Finding the strain along [001] under uniaxial stress that gives Ca3SbN (Pm-3m) a chosen density

For Ca3SbN (Pm-3m) we are looking for the strain along [001] under uniaxial stress that gives a density of 3.800 g/cm³, with a tolerance of 0.004 g/cm³. The calculations use PET-OMAD-S in UPET 0.3.1. Keep in mind that runs are possible only at -1.6, -0.8, 0, +0.8 and +1.6 %, and at no other setting.

The first run is at 0 %, and it gives 3.839 g/cm³. The result is too high. It helps to recall that stretching a crystal usually lowers its density. Following that, we try +0.8 %, which gives 3.818 g/cm³. A straight line through the last two runs reaches the target at about +1.49 %. The nearest setting we can use is +1.6 %, and it gives 3.798 g/cm³. That is within the tolerance, and the search stops after three runs.